# Finding the share of Al replaced by Ga that sets the Debye temperature of AlAs (zinc blende)

This search looks for the share of Al replaced by Ga at which AlAs (zinc blende) has a Debye temperature of 352.04 K, within 3.00 K. Each run uses PBEsol in GPAW 26.7.0. Runs are available only at 0, 25, 50, 75 and 100 %.

The first setting is 75 %. It gives 339.47 K. The result is too low. To learn the direction, a second run is made at 25 %. It gives 364.71 K. A straight line through the last two results meets the target near 50 %. The run at 50 % gives 351.12 K. This value lies close enough to the target of 352.04 K. The search is complete.

The runs are summarized in the table below. They appear in the order in which they were carried out.

```
share replaced (%)	elastic Debye temperature (K)
75	339.47
25	364.71
50	351.12
```